### Picking a candidate from crystals that contain carbon by density of states near the Fermi level

Which of these 11 crystals that contain carbon has a density of states near the Fermi level of 0.522 states/eV per atom, to within 0.010 states/eV per atom? We find out by calculating candidates one after another with r2SCAN+D3(BJ) in the unnamed plane-wave code. For each candidate, the volume per atom from earlier calculations is listed below.

| candidate | volume per atom (Å³) |
|---|---|
| Zr3CN2 (P-3m1) | 12.3 |
| Y3Ti3Al2C2 (P4mm) | 18.4 |
| HfTiC (R3m) | 14.5 |
| Hf3CN2 (P-3m1) | 11.8 |
| SiC (NiAs type) | 8.2 |
| MoSiC2 (P6_3mc) | 11.5 |
| TiNbAsC (P4/mmm) | 14.0 |
| TiNbPC (P4/mmm) | 13.1 |
| TaNbC2 (R-3m) | 11.1 |
| TiV2C2 (R-3m) | 10.4 |
| Nb5CN4 (R-3m) | 10.7 |

For crystals that contain carbon, earlier results point to a trend: the volume per atom and the density of states near the Fermi level mostly rise together. So a larger volume per atom suggests a higher density of states near the Fermi level, and we pick accordingly.

First up is Y3Ti3Al2C2, with a density of states near the Fermi level of 0.657 states/eV per atom. Above target, so on to HfTiC, where the volume per atom is smaller (14.5 Å³). It gives 0.595 states/eV per atom. The straight line through the two most recent results hits the target at about 9.9 Å³ in volume per atom. Nearest remaining is TiV2C2, at 10.4 Å³, giving 0.322 states/eV per atom. A straight line through the last two results puts the target at a volume per atom of about 13.4 Å³. Of the crystals left, TiNbPC comes nearest, at 13.1 Å³, and it gives 0.476 states/eV per atom. From the last two runs, a linear estimate suggests a volume per atom near 13.9 Å³. TiNbAsC is closest among the rest at 14.0 Å³, and it comes out at 0.528 states/eV per atom. The search is done, since this crystal is the match. Total: five runs.